Using r2SCAN in VASP, I compute the minimum optical phonon frequency of one candidate after another among 13 crystals of space group P3m1 until one is at 316.8 cm⁻¹ to within 6.0 cm⁻¹. The volume per atom for every candidate is known from previous runs. Here they are:

```
candidate	volume per atom (Å³)
InSbAsN	22.6
Al3Sb2As	27.3
AlGaBi2	32.4
CaGaGeH	17.5
ScAlIn2N4	14.0
AlBN2	8.2
Cd3TeSe2	31.0
TiWC	12.5
MoSiC2	11.6
HfWC	14.0
MgSiAs2	24.0
AlIn2AsN2	17.7
Al3As2P	22.0
```

Among crystals of space group P3m1, a larger volume per atom has mostly gone with a lower minimum optical phonon frequency in earlier results, so I let that guide the choice.

For MgSiAs2, the first candidate, the result is 56.7 cm⁻¹.

To bring the value up I chose MoSiC2, whose volume per atom of 11.6 Å³ is smaller. Its result is 165.9 cm⁻¹.

The result is below the target, so I picked AlBN2, with a smaller volume per atom of 8.2 Å³. Result: 318.2 cm⁻¹.

This is within tolerance, so the search ends here after three runs.